Finding the biaxial strain in the (001) plane that gives Al4CoNiPt2 (I4mm) a chosen in-plane stress

At which biaxial strain in the (001) plane does the in-plane stress of Al4CoNiPt2 (I4mm) reach 1.065 GPa, within 0.200 GPa? Calculations with PET-OMat-S in UPET answer this. Calculations are available only at -2, -1, +1 and +2 %.

Starting at -1 %, the value is -0.741 GPa. So far the result is too low, and more stretching needs more tensile stress. The search therefore continues with +2 %, giving 1.147 GPa. This is within the tolerance, so the search ends after two runs. Interpolation between the runs puts exactly 1.065 GPa at about +1.87 %.